The aim was to find which of 14 crystals of two elements had a longitudinal speed of sound of 4.02 km/s, within 0.20 km/s. The longitudinal speed of sound was calculated for one candidate at a time with MS2 in GPAW.

Each candidate's volume per atom, as obtained in earlier calculations, is given in the following table.

<table>
<tr><th>candidate</th><th>structure</th><th>volume per atom (Å³)</th></tr>
<tr><td>Mg2Ge</td><td>antifluorite</td><td>21.547</td></tr>
<tr><td>PbSe</td><td>rock salt</td><td>28.686</td></tr>
<tr><td>Mg2Sn</td><td>antifluorite</td><td>25.761</td></tr>
<tr><td>NbC</td><td>rock salt</td><td>11.114</td></tr>
<tr><td>InP</td><td>zinc blende</td><td>25.622</td></tr>
<tr><td>CdSe</td><td>wurtzite</td><td>28.510</td></tr>
<tr><td>MgO</td><td>rock salt</td><td>9.341</td></tr>
<tr><td>CeS</td><td>rock salt</td><td>22.493</td></tr>
<tr><td>CdTe</td><td>wurtzite</td><td>34.213</td></tr>
<tr><td>GaSb</td><td>zinc blende</td><td>28.519</td></tr>
<tr><td>TaC</td><td>rock salt</td><td>10.996</td></tr>
<tr><td>AgCl</td><td>rock salt</td><td>21.248</td></tr>
<tr><td>InAs</td><td>zinc blende</td><td>28.169</td></tr>
<tr><td>NbMo</td><td>CsCl type</td><td>16.480</td></tr>
</table>

The search drew on earlier results for crystals of two elements, in which a larger volume per atom mostly coincided with a lower longitudinal speed of sound. The first candidate was CeS, with a calculated longitudinal speed of sound of 5.06 km/s. Too high. A larger volume per atom was sought, and Mg2Sn, at 25.761 Å³, gave 4.72 km/s. The last two results, joined by a straight line, pointed to a volume per atom of about 32.489 Å³. Among the remaining crystals, CdTe was closest at 34.213 Å³, giving 3.18 km/s. A linear estimate from the last two results placed the target near a volume per atom of 29.603 Å³. The closest candidate left was PbSe, at 28.686 Å³, which gave 3.33 km/s. Below target, so the search moved to a smaller volume per atom: InAs (28.169 Å³) gave 4.11 km/s. This was the crystal sought, and the search for 4.02 km/s ended after five runs.